## Tuning the density of AlW3 (Immm) by strain along [001] under uniaxial stress

We search for the strain along [001] under uniaxial stress that brings the density of AlW3 (Immm) to 15.460 g/cm³ within 0.020 g/cm³, using PET-OMAD-S in UPET. Runs are available at 0, +1.2, +2.4 and +3.6 % and at no other setting.

The search begins at 0 %, which gives 15.629 g/cm³. With the value too high, the study turns to the side that the physics favours, because stretching a crystal usually lowers its density. It runs +2.4 % and obtains 15.492 g/cm³. The step helps but not enough. A run further on, at +3.6 %, returns 15.416 g/cm³. No available setting meets the tolerance. The neighbouring settings +2.4 % and +3.6 % bracket the target of 15.460 g/cm³, yet both miss it. Of the two, +2.4 % comes closest at 15.492 g/cm³. Linear interpolation places the target at about +2.9 %.